## Finding the biaxial strain in the (001) plane that gives RbTl5BrCl5 (Pmmm) a chosen minimum direct gap

The task is to find the biaxial strain in the (001) plane at which RbTl5BrCl5 (Pmmm) has a minimum direct gap of 2.50 eV. A result within 0.01 eV counts. We use PBE in CP2K. We can only run the calculation at a fixed set of settings. These are -2.4, -1.6, -0.8 and 0 %.

We begin with a run at −1.6 %. It returns 2.54 eV. The value is above the target. With a single point we cannot yet see the direction. We try −2.4 %. The result is 2.50 eV. The result lies within the tolerance. The search is over after two runs.